# Finding the biaxial strain in the (0001) plane that gives NiCl2 (R-3m) a chosen band gap

We seek the biaxial strain in the (0001) plane at which NiCl2 (R-3m) has a band gap of 4.112 eV, to within 0.010 eV, and we use HSE06 in VASP 6.6.1 to find it. We take the crystal structures from relaxations carried out beforehand with r2SCAN+rVV10. Our calculations admit no settings other than -2, -1, 0, +1 and +2 %.

The first run, at 0 %, gives 4.032 eV.

This value is too low, and one run does not tell us which way to go, so we add a second run at −1 %. It gives 3.978 eV.

The last run lies further from the target than the one before, so we cross to +2 %. It returns 4.118 eV.

The result is close enough to the target of 4.112 eV, so no further run is needed.

The runs, interpolated, give 4.112 eV exactly at about +1.86 %.